Using PW91 in SIESTA, I look for the pressure at which the density of PtS (P4_2/mmc) equals 10.42 g/cm³, within 0.06 g/cm³. You can choose among 0, 4, 8 and 16 GPa, since these are the settings at which runs can be done.

My first run, at 0 GPa, gives 9.82 g/cm³. The value so far is too low. Since pressure raises the density, I know which side to search on, and I try 8 GPa next. It gives 10.43 g/cm³. That is close enough to 10.42 g/cm³, and the search ends.